Search for the strain along [0001] under uniaxial stress that gives GaIn7Sb7As (R3m) a target transverse strain

At which strain along [0001] under uniaxial stress does GaIn7Sb7As (R3m) have a transverse strain of 0.6 %? A deviation of up to 0.1 % is accepted. The search uses PBE calculations run in VASP. No runs can be made at settings other than -2.4, -1.2, +1.2 and +2.4 %.

Run 1: -1.2 %. Result: 0.3 %. Status: the value is too low. Known relation: a crystal that is stretched in one direction usually shrinks across it. Next setting: -2.4 %. Result: 0.6 %. The target of 0.6 % is met within the tolerance. The search stops here.